**Search over strain along [0001] under uniaxial stress for a target volume per atom of NiCu2Ag (R3m)**

For NiCu2Ag (R3m), the strain along [0001] under uniaxial stress is sought at which the volume per atom equals 13.305 Å³ to within 0.008 Å³. The runs were made in LAMMPS 22 Jul 2025 with EAM. The choice of setting is confined to -2, -1, 0, +1 and +2 %, as runs cannot be performed anywhere else.

A first run was made at 0 %, giving 13.345 Å³. Because stretching a crystal usually gives it more volume, a value that is too high indicates on which side the next setting should lie. The run is therefore made with -2 %. It gives 13.273 Å³. A straight line through the last two runs reaches the target at about -1.1 %. The nearest available setting, -1 %, was run next and gave 13.306 Å³. The tolerance is met, so the search is ended here.